I went looking among 10 films with (11-20) faces that contain tin for one with a surface energy of 0.84 J/m² (tolerance 0.03 J/m²), running the unnamed code with PBEsol on one candidate after another. From earlier calculations, the mean nearest-neighbour distance of each candidate is already known:

| candidate | crystal structure | film | mean nearest-neighbour distance (Å) |
|---|---|---|---|
| TiSnSe(11-20) | P3m1 | 5.0 Å | 2.57 |
| SnPb2Se3(11-20) | P-3m1 | 6.4 Å | 2.89 |
| CdSnO3(11-20) | R3c | 11.1 Å | 2.06 |
| CuAu2Sn3(11-20) | R-3c | 3.7 Å | 2.62 |
| MnCoSn(11-20) | P6_3/mmc | 4.3 Å | 2.51 |
| Ge2Sn3C(11-20) | P3m1 | 8.1 Å | 2.40 |
| GeSn4Te5(11-20) | R-3m | 4.4 Å | 2.89 |
| InAuSn(11-20) | R-3m | 7.0 Å | 2.81 |
| Si3GeSn2C4(11-20) | R3m | 5.1 Å | 1.97 |
| Mg2PtSn(11-20) | P6_3/mmc | 11.5 Å | 2.68 |

Among films with (11-20) faces that contain tin, a larger mean nearest-neighbour distance has mostly gone with a lower surface energy in earlier results. I let that steer which candidate to try.

The first candidate was CuAu2Sn3(11-20). Its surface energy is 0.64 J/m². As the last result was too low, the search moved to a smaller mean nearest-neighbour distance and took MnCoSn(11-20) (2.51 Å), giving 1.34 J/m². Joining the last two results with a straight line, I expected the target at a mean nearest-neighbour distance of roughly 2.59 Å. So I took TiSnSe(11-20) (2.57 Å) and got 0.80 J/m². In short, the search is over and nothing matched. The rule behind the search, together with what I have seen so far, puts the wanted mean nearest-neighbour distance between 2.51 Å and 2.57 Å. Not one of the candidates left to try lies between those values. Across three runs, the closest I came was TiSnSe(11-20), at 0.80 J/m².